This workflow looks for the biaxial strain in the (100) plane that brings the band gap of WO3 (P2_1/c) to 2.725 eV, allowing a deviation of 0.030 eV, and answers the question with HSE06@PBE calculations in GPAW. Structural relaxation was carried out earlier with PBEsol, and the relaxed structures served as input for these calculations. The available settings are -3, 0, +1.5 and +3 %, and runs at any other setting are not possible.

A first calculation at 0 % yields 3.110 eV. As the result is too high and the direction of change is not yet known, the workflow tries +1.5 % next and obtains 2.893 eV. A straight line through the last two runs reaches the target at about +2.7 %. The nearest available setting is +3 %, which gives 2.727 eV. The result is within the tolerance, so the workflow accepts it and stops the search.